Biaxial strain in the (100) plane as a control on the volume per atom of Si2GeSnC2 (Cm)

We want the volume per atom of Si2GeSnC2 (Cm) at 15.681 Å³, within 0.040 Å³. Calculations with PBE in GPAW 26.7.0 tell us which biaxial strain in the (100) plane achieves this. Runs are available at -1.5, -0.75, 0, +0.75 and +1.5 % and at no other setting, so the answer must be one of these.

The first run, at −1.5 %, gives 15.159 Å³. The last value is too low, and stretching a crystal usually gives it more volume. So we step to −0.75 %, where the calculation returns 15.334 Å³.

A linear estimate from the last two runs points to about +0.74 %. We run at +0.75 %, the closest setting we have, and get 15.697 Å³. This is within the tolerance, so the search stops here.